The target is an effective electron mass of 0.145 mₑ, with a tolerance of 0.010 mₑ, and the candidates are 14 crystals of three elements. Their effective electron mass is calculated individually with PBE in the unnamed code. The band gap of each candidate is known from earlier calculations and is listed in the following table.

```
candidate         structure  band gap (eV)
Mg4ZnO5                I4/m          3.130
Al2SbAs               P-4m2          0.692
AlAgSe2               I-42d          1.104
YGaO3                   R32          3.021
MgMnSe2               Fd-3m          0.861
HfSi2N4                  Cc          1.876
Al7As6P                 R3m          1.449
GaIn5P6                  Cm          0.534
Si4Se7S                  C2          2.448
Al6AsP5                P31m          1.907
CsSnBr3    cubic perovskite          0.679
Lu2Si2O7               C2/m          4.675
SrZnO2                 Pnma          2.113
CdSnO3                  R-3          0.981
```

For crystals of three elements, previous calculations indicate that the effective electron mass is mostly larger where the band gap is larger. The candidates are selected on this basis. Starting with MgMnSe2, one obtains 0.271 mₑ. Since the value is too high, the search moves to a smaller band gap and takes GaIn5P6 (0.534 eV), which yields 0.045 mₑ. A straight line through the last two results places the target at a band gap of about 0.679 eV. Of the remaining candidates, CsSnBr3 comes nearest (0.679 eV), and it gives 0.142 mₑ. With this result the search among the crystals is complete, after three runs.